For Fe2P (P-62m), the lattice parameter a depends on share of Fe replaced by Ni. The aim is a value of 5.7178 Å, within 0.0007 Å. The calculations are done with PBEsol in VASP 6.6.1. The settings at which a calculation may be performed are restricted to 0, 5.56, 8.33 and 16.67 %.

A first calculation at 8.33 % gives 5.7201 Å. This is too high. One run does not show which way to go. So the second run is at 0 %. It gives 5.7148 Å.

A straight line through the last two runs reaches the target at about 4.7 %. The nearest available setting is 5.56 %. It gives 5.7183 Å. This is within the tolerance. The search ends here.